The mean nearest-neighbour distance of Zn2Ge2AsP3 (C2) is to reach 2.348 Å within 0.003 Å. The pressure needed is found by calculations with PBE in Quantum ESPRESSO. Only the settings 0, 1.5, 3, 4.5 and 6 GPa are available for runs.

The first run, at 0 GPa, gives 2.377 Å. 3 GPa comes next, because the value is too high and pressure usually brings the atoms closer together. It yields 2.348 Å. The search is complete after two runs, as this result lies within tolerance.